This search goes through 13 crystals that contain titanium one at a time, calculating the Young's modulus with r2SCAN in the unnamed plane-wave code, until one reaches 218.07 GPa within 10.00 GPa.

The formation energy of each candidate is already known from earlier calculations:

```
candidate    structure  formation energy (eV/atom)
TiMoN              R3m                     -0.8669
TiNb3C2N2        P-6m2                     -1.0776
Zr2HfTiN4        I-4m2                     -1.8944
TiPtRuSi2        I-4m2                     -0.6758
KLaTi2O6         Fm-3m                     -3.3031
MgTiN2            P3m1                     -1.4108
HfTiO4          I4_1md                     -3.5169
HfTi2NbN4        P-6m2                     -1.6782
TiZnO3          Pna2_1                     -2.5921
TiNb2GeC4         P3m1                     -0.0093
TiWGe             I4mm                     -0.2136
Ba3CaTi4O12      Im-3m                     -3.3898
TiTaSi2           R-3m                     -0.2793
```

Among earlier results for crystals that contain titanium, those with a higher formation energy mostly have a lower Young's modulus, which guides the choice here.

1. The search starts with KLaTi2O6, giving 294.23 GPa.
2. The result is above the target, so we moved to TiZnO3, whose formation energy is higher at -2.5921 eV/atom. It gives 213.97 GPa.

So this is the one, and the search is complete after two runs.